Question: at which strain along [100] under uniaxial stress does the transverse strain of CuS (P4_2/mmc) reach 0.15 %, within 0.04 %? We answer this with PBEsol calculations in VASP. The list of possible settings is fixed: -1.6, -0.8, +0.8 and +1.6 %. Runs at other settings are not possible.

The first run, at +1.6 %, gives -0.35 %. The last result is too low. The relevant physics is that a crystal that is stretched in one direction usually shrinks across it. -0.8 % lies on the side this suggests. Its result is 0.17 %.

The result falls within the tolerance. The search is done, with two runs in total. For exactly 0.15 %, interpolation gives a setting of about -0.708 %.